Finding the thickness of a film with (11-20) faces that gives MgZn2CdS4 (P3m1) a chosen band gap

Here we search for the thickness of a film with (11-20) faces that brings the band gap of MgZn2CdS4 (P3m1) to 2.37 eV, to within 0.03 eV. Each trial is a calculation with PBEsol in GPAW. Only 3.9, 5.9, 7.8 and 9.8 Å are available as settings for the runs, and any answer must be chosen from among them.

At 5.9 Å, the starting point of the search, the result is 2.62 eV. This is too high, but from a single run we cannot yet tell which way to go, so we make a second run at 3.9 Å. It gives 2.90 eV.

That change moved the value away from the target. We therefore turn around and try 9.8 Å, which gives 2.38 eV. That result is close enough to the target, 2.37 eV, and the search ends after three runs.